I search for the pressure at which the lattice parameter c of SiO2 (P3_221) comes to 5.20 Å, accepting a deviation of 0.01 Å. Each run is an mBEEF calculation in VASP. Runs are only possible at 0, 4, 8 and 12 GPa.

Starting at 0 GPa, I get 5.46 Å. The result is too high. I know that pressure usually shortens the lattice parameters, so the next setting is 4 GPa. It gives 5.33 Å. I draw a straight line through the last two results. It meets the target near 8.0 GPa, so I run at 8 GPa, the closest setting, and get 5.25 Å. The straight line through the last two runs crosses the target at about 10.5 GPa. I therefore calculate at 12 GPa, the nearest setting, which yields 5.20 Å. The run at 12 GPa gives 5.20 Å, which lies within the tolerance. So the answer is 12 GPa, found in four runs.

I collect all of these runs in the following table, in the order in which I made them.

```
pressure (GPa)  c (Å)
0                5.46
4                5.33
8                5.25
12               5.20
```